# Going through films with (11-20) faces to match an ionisation energy

We're looking through 16 films with (11-20) faces for an ionisation energy of 6.57 eV, with a tolerance of 0.10 eV. The ionisation energy of each candidate is calculated with HSE06 in VASP as we go. Before any of these calculations, the crystal structures had been relaxed with r2SCAN, which is another method. So we start from what earlier calculations give for the band gap of each candidate:

```
candidate,crystal structure,film,band gap (eV)
Li5NCl2(11-20),R-3m,7.2 Å,2.54
KBrO3(11-20),R3m,14.8 Å,5.47
LiTaO3(11-20),R3c,7.8 Å,4.61
In2SbAs(11-20),P3m1,6.7 Å,1.33
MgScGaO4(11-20),R3m,4.9 Å,4.46
Sc3AlN4(11-20),R-3m,7.7 Å,1.28
KSn2AsBr2(11-20),P-6m2,8.3 Å,1.05
AlGeP(11-20),P3m1,9.8 Å,0.85
ZnIn4P4S(11-20),R3m,4.1 Å,2.46
Sn3Te2Se(11-20),P-3m1,4.4 Å,1.51
LiTaO2(11-20),P6_3/mmc,7.2 Å,0.65
ZnSiO3(11-20),R3m,6.3 Å,4.56
NaYbS2(11-20),R-3m,5.8 Å,2.81
Al3Ga2Sb5(11-20),R3m,8.7 Å,1.31
ScAlN2(11-20),R3m,6.6 Å,2.96
ZnMoN2(11-20),P6_3/mmc,4.3 Å,0.72
```

Going by earlier results for films with (11-20) faces, those whose band gap is larger mostly have an ionisation energy that is higher. That steers the next pick. First up is LiTaO2(11-20), at 3.22 eV. The result lies below the target. The next candidate therefore has a larger band gap, namely ZnSiO3(11-20) at 4.56 eV, and gives 7.44 eV. The result exceeds the target, and the search turns to a smaller band gap. The choice is ScAlN2(11-20), at 2.96 eV, which yields 4.93 eV. A straight line through the last two results puts the target at a band gap of about 4.01 eV. Of the candidates left, MgScGaO4(11-20) is nearest, at 4.46 eV, and gives 6.56 eV. So this is the crystal we were looking for.